Which crystal, of 15 crystals that contain silicon, reaches a mean nearest-neighbour distance of 2.4135 Å, within 0.0300 Å? Candidates are calculated singly with PBE in GPAW.

For every candidate the mean atomic mass is known in advance:

```
candidate   structure  mean atomic mass (u)
BaSi2        I4_1/amd                  64.5
ZrSi5Ge2C4       Pmm2                  35.4
SiC         NiAs type                  20.0
Si5SnC2            Cm                  35.4
VSi              Cmmm                  39.5
GeSiC2           C2/m                  31.2
Y10Si3Ge3       P-62m                  74.5
HfRhSi          P-62m                 103.2
Si5Ge2PbC4       Pmm2                  45.1
NiPd2PtSi4         Pm                  72.4
LaZn3Si2       P6/mmm                  65.2
BaAlSiH          P3m1                  48.4
SiSe2           I-42d                  62.0
MgSi3           P-6m2                  27.1
SiGe             P3m1                  50.4
```

Among crystals that contain silicon, a higher mean atomic mass has mostly gone with a larger mean nearest-neighbour distance in earlier results. The choice follows this trend.

Si5SnC2 comes first. Its mean nearest-neighbour distance is 2.0559 Å.

The last result is too low. A higher mean atomic mass points to SiSe2 (62.0 u), which gives 2.3140 Å.

The last two results, joined by a straight line, reach the target at a mean atomic mass of about 72.3 u. Of those left, NiPd2PtSi4 (72.4 u) is closest. It gives 2.3958 Å.

That matches 2.4135 Å within the tolerance. The search stops after three runs.